This memo tracks a search over 11 crystals of space group P4/mmm. Target formation energy: -0.80 eV/atom, within 0.09 eV/atom. Runs use r2SCAN in VASP 6.6.1, one crystal at a time. The candidates and their mean nearest-neighbour distance, as found in earlier calculations, are as follows.

\begin{tabular}{lr}
\hline
candidate & mean nearest-neighbour distance (Å) \\
\hline
KNb4O5F & 2.17 \\
W2MoO9 & 1.90 \\
Mn2Pd5Pt & 2.76 \\
Sr3HfNb2O9 & 2.19 \\
GaPt6As & 2.77 \\
BaSrO4 & 1.88 \\
La6SnPb & 3.57 \\
TiTaSi2 & 2.55 \\
Al4Ni3Pt & 2.51 \\
ZrHfSi2 & 2.69 \\
TaPd & 2.80 \\
\hline
\end{tabular}

Guide for the choice: among crystals of space group P4/mmm, a larger mean nearest-neighbour distance has mostly come with a higher formation energy in earlier results. The first run is on W2MoO9. It gives -2.19 eV/atom. Below target. Next candidate: Al4Ni3Pt, whose mean nearest-neighbour distance is larger at 2.51 Å. Result: -0.76 eV/atom. This is the crystal that was looked for. The search ends after two runs.